## AlGaAsN (P3m1): locating a target ionisation energy as a function of thickness of a film with (11-20) faces

The thickness of a film with (11-20) faces at which the ionisation energy of AlGaAsN (P3m1) reaches 5.079 eV, within 0.030 eV, is determined from r2SCAN calculations performed with the unnamed code. Runs could be performed at 5.3, 7, 8.8 and 10.6 Å only.

At 8.8 Å, a value of 4.773 eV is obtained. Since the value is too low and its dependence on the setting is not yet known, a run at 10.6 Å is added, giving 4.652 eV. The last step went in the wrong direction, so 5.3 Å, on the other side, is tried next, giving 5.227 eV. A setting between 5.3 Å and 8.8 Å, where the target is bracketed, is tried next: at 7 Å, 5.088 eV is obtained. The result falls within the tolerance, and the search was terminated at this point.